The task is to find, among 14 crystals of space group P-3m1, a crystal whose elastic constant C11 is 86 GPa within 10 GPa. Each candidate is computed in turn with PET-OMat-S in UPET. The mean nearest-neighbour distance of each candidate is known from earlier calculations and is listed in the table below.

| candidate | mean nearest-neighbour distance (Å) |
|---|---|
| Cs2BaTiS4 | 2.98 |
| FeCo3 | 2.48 |
| FeNi2Pt | 2.52 |
| Ba2MnCrO6 | 2.13 |
| HfTaAlC | 2.38 |
| Cr4Sn2CN | 2.21 |
| Pb3SeS2 | 3.03 |
| Fe3Co4Ni2Ge3 | 2.47 |
| ZrTaN2 | 2.25 |
| HgPb2Se3 | 2.94 |
| Mn2Fe | 2.50 |
| LuSc2N3 | 2.29 |
| CrMoN2 | 2.08 |
| CuAg2AuSn2 | 2.91 |

Among crystals of space group P-3m1, earlier results show that the elastic constant C11 is mostly lower where the mean nearest-neighbour distance is larger. This rule guides the search.

A first calculation on CrMoN2 returns 410 GPa. To bring the value down, CuAg2AuSn2 is calculated (mean nearest-neighbour distance 2.91 Å, larger): 81 GPa. With this crystal the search ends after two runs.